The Debye temperature of InAs (zinc blende) as a function of the share of In replaced by Ga

For InAs (zinc blende), the goal is a Debye temperature of 300 K within 5 K, and PBEsol calculations in VASP are used to find the share of In replaced by Ga that achieves it. Because the runs could be performed only at 0, 25, 50, 75 and 100 %, the search for the wanted value is restricted to these settings.

The first run, at 25 %, gives 252 K.

The result lies below the target, and with only one run the direction is unknown, so a second run follows at 50 %, giving 272 K.

From the last two runs, a linear estimate puts the target at roughly 85 %. At 75 %, the closest setting available, the result is 297 K.

This meets the target of 300 K within the tolerance, and the search stops.

The table below lists every run described above, in the order in which it was made.

\begin{tabular}{lr}
\hline
share replaced (\%) & elastic Debye temperature (K) \\
\hline
25 & 252 \\
50 & 272 \\
75 & 297 \\
\hline
\end{tabular}